The task was to find a crystal with an electron affinity of 4.38 eV, within 0.03 eV, among 9 sheets that contain tellurium. Calculations used PBE+D3 in PySCF, one crystal after another. The geometries came from an earlier relaxation with PBE+D3(BJ).

Earlier calculations gave the band gap of each candidate. The table lists them.

| candidate | form | band gap (eV) |
|---|---|---|
| Bi2Te3 | 2 layers | 0.58 |
| BiSbTe3 | 2 layers | 0.49 |
| BiSbTeSe2 | single layer | 0.91 |
| Sb2Te3 | single layer | 0.73 |
| Sb2Te2Se | single layer | 0.71 |
| GaInTe2 | single layer | 1.49 |
| InTe | single layer | 1.67 |
| Sb4Te3Se3 | single layer | 0.55 |
| Ga2TeSe | 2 layers | 1.00 |

Among sheets that contain tellurium, a larger band gap had mostly gone with a smaller electron affinity in earlier results. We used this to choose.

The first candidate was InTe. Its electron affinity came out as 3.79 eV.

The result was below the target. We chose Ga2TeSe, whose band gap was smaller at 1.00 eV. It gave 3.90 eV.

Too low. The next candidate needed a smaller band gap. BiSbTe3 had 0.49 eV and gave 4.37 eV.

This crystal met the target of 4.38 eV. The search ended.